### Searching crystals of four elements for a target elastic constant C33

Using PET-OMat-S in UPET, candidates from 13 crystals of four elements are calculated one after the other until one has an elastic constant C33 within 10 GPa of 211 GPa.

Previous calculations give these volumes per atom for the candidates.

```
candidate,structure,volume per atom (Å³)
CdGeBiN,P3m1,24.273
Y2Sc2InN5,R3m,13.080
CdSnPN,P3m1,20.813
Co3NiCu3Ag,P-6m2,12.097
La3MnAl2O9,P4/mmm,11.444
NiPdSiGe,Pmm2,13.869
Pb3TeSeS,P3m1,30.697
In2Au2SnSb,R3m,25.852
Cs2GePbI6,P4/mmm,48.093
SrZnCuGe2,I-4m2,19.698
Y4MgScOs2,R-3m,22.467
TiTaCo9W,P3m1,11.674
LaMnCoGe2,I-4m2,18.033
```

For crystals of four elements, past results show a larger volume per atom usually together with a lower elastic constant C33. Candidates are picked accordingly.

Starting with LaMnCoGe2, the result is 129 GPa.

The result lies below the target, so the search moves to a smaller volume per atom. La3MnAl2O9, at 11.444 Å³, gives 217 GPa.

Close enough to 211 GPa. This crystal is the one, found after two runs.